Finding the biaxial strain in the (010) plane for a target strain normal to the plane in Si2GeO6 (C2)

For Si2GeO6 (C2), the biaxial strain in the (010) plane is varied until the strain normal to the plane reaches -0.22 %, within 0.05 %. Each value comes from PBE in the unnamed code. Only the settings -1.6, -0.8, +0.8 and +1.6 % are available for runs.

At +1.6 %, the calculation gives -0.43 %.

So far the result is too low. It is known that a crystal that is stretched in a plane usually gets thinner across it, so +0.8 % is the next setting to try. It gives -0.25 %.

This matches the target of -0.22 % within tolerance. The search stops after two runs.